Screening of crystals that contain germanium for a target minimum direct gap

The question addressed is which of 14 crystals that contain germanium has a minimum direct gap of 2.7 eV, within 0.1 eV. The minimum direct gap is calculated one candidate at a time with r2SCAN in GPAW. The crystal structures had been relaxed with PBE before these calculations were made. The following table gives the mean atomic mass, already known, for each candidate.

| candidate | mean atomic mass (u) |
|---|---|
| SiGe (P3m1) | 50.36 |
| ZrGeO4 (P-4m2) | 37.98 |
| Si4Ge (Cm) | 36.99 |
| GeSnO3 (Amm2) | 47.87 |
| Hf3Ge3N8 (R3) | 61.82 |
| SiGe2SnS5 (Cm) | 50.26 |
| GeO2 (P3_221) | 34.88 |
| SiGe (Imm2) | 50.36 |
| SiGe2PbS5 (Cm) | 60.09 |
| Li4GeS3O (Cmc2_1) | 23.62 |
| Zr3GeO8 (C2/m) | 39.52 |
| SiGe (Pmma) | 50.36 |
| ZnGeN2 (P2_1/c) | 41.51 |
| SiGe3 (P3m1) | 61.49 |

Among crystals that contain germanium, a higher mean atomic mass has mostly been found together with a smaller minimum direct gap in earlier results. The choice of the next candidate is guided by this. A first calculation was made for SiGe (P3m1), giving 1.0 eV. To bring the result up, a candidate with a lower mean atomic mass is needed. The next calculation is for GeO2, with a mean atomic mass of 34.88 u, and gives 3.9 eV. From a straight line through the last two points, the target is expected at a mean atomic mass of about 41.29 u. The run was made for ZnGeN2, whose mean atomic mass of 41.51 u is closest, giving 1.9 eV. The linear estimate based on the last two results is a mean atomic mass of about 38.86 u. Since Zr3GeO8, with 39.52 u, comes nearest among the remaining candidates, it was chosen, and 2.6 eV was found. For Zr3GeO8, a value of 2.6 eV was found, which meets the target of 2.7 eV. The search took four runs.